Sought is a crystal among 12 crystals of space group P-3m1 whose Debye temperature lies within 20.0 K of 247.6 K. Calculations use PET-MAD-S 1.6 in UPET 0.3.1, one candidate after another.

Already available for every candidate is its mean atomic mass:

```
candidate   mean atomic mass (u)
Zr6CN5                     52.45
SrHfB2C2                   51.96
Li5AgCl6                   29.61
NbAl5                      37.97
SiSn                       73.40
Hf3TiAl2C2                 82.67
Ca3LaSn2                   82.76
Pd2Pb3                    166.89
Zr3CN2                     52.28
Mg6Te5Se                   71.90
RbLi2Au3                  115.04
Ge3TeS2                    68.27
```

To choose the next candidate, use the trend seen earlier for crystals of space group P-3m1: those with a higher mean atomic mass mostly have a lower Debye temperature.

The first candidate is Ge3TeS2, with a Debye temperature of 320.5 K.

Too high. Next is Hf3TiAl2C2, chosen for its higher mean atomic mass of 82.67 u, and it gives 470.9 K.

The result for Hf3TiAl2C2 moved away from the target, against the rule of thumb, so mean atomic mass is not all that counts. The search continues. To bring the value down, RbLi2Au3 is taken next, since its mean atomic mass is higher (115.04 u). The result is 148.3 K.

That is too low, so a crystal with a lower mean atomic mass comes next: Ca3LaSn2, with a mean atomic mass of 82.76 u. It gives 253.6 K.

The search therefore ends here, after four runs, with the crystal that reaches 247.6 K.